We searched 15 crystals of space group Pmm2 that contain phosphorus for a mean nearest-neighbour distance of 2.5126 Å within 0.0050 Å, calculating one candidate at a time with PBEsol in SIESTA 5.4.2. Listed below is the mean atomic mass of each candidate, already known:

| candidate | mean atomic mass (u) |
|---|---|
| ZnSnSbP | 84.2 |
| AlInAsP | 61.9 |
| ZnSnAsP | 72.5 |
| Ga2In2As3P | 78.1 |
| Zn4PTe2Br | 78.4 |
| Al2In2As3P | 67.4 |
| Ga2InSbAsP | 80.3 |
| Al4As3P | 45.5 |
| In3SbP2 | 88.0 |
| GaInAsP | 72.6 |
| AgAsPI | 85.2 |
| Al2In4AsP5 | 61.9 |
| Al3InAs3P | 56.4 |
| AlGaIn2As3P | 72.8 |
| GaBiAsP | 96.1 |

Following earlier results for crystals of space group Pmm2 that contain phosphorus, in which a higher mean atomic mass mostly came with a larger mean nearest-neighbour distance, the choice is made accordingly.

Starting with AlGaIn2As3P, the mean nearest-neighbour distance comes out as 2.4804 Å. Too low. Next is Ga2InSbAsP, with the higher mean atomic mass of 80.3 u, giving 2.4928 Å. A straight line through the last two results puts the target at a mean atomic mass of about 92.3 u. Closest among those left is GaBiAsP (96.1 u), which gives 2.5200 Å. The last two results, joined by a straight line, suggest a mean atomic mass of roughly 91.8 u. The remaining candidate nearest to it, In3SbP2 at 88.0 u, yields 2.6154 Å. The result for In3SbP2 went against the expected trend, so factors besides the mean atomic mass matter. The search goes on. Since the value is too high, we pick ZnSnSbP with its lower mean atomic mass (84.2 u) and obtain 2.5105 Å. The result is within tolerance, so this is the crystal sought, and the search ends after five runs.